Determination of the biaxial strain in the (001) plane at which WSnO5 (Pm) attains a specified band gap

Calculations with HSE06@PBE in GPAW are carried out at several values of the biaxial strain in the (001) plane until the band gap of WSnO5 (Pm) lies within 0.01 eV of 2.06 eV. Before these calculations, the structures were relaxed with PBEsol. Runs can be performed only at -1.5, -0.75, 0, +0.75 and +1.5 %.

At 0 %, the starting point, the result is 2.13 eV. This is too high, and a single run cannot show which way to move, so a second run is made at +0.75 %. It gives 2.08 eV. Since the last step helped but fell short, the setting is taken further, to +1.5 %, where the result is 2.06 eV. That result lies within the tolerance, and the search is complete.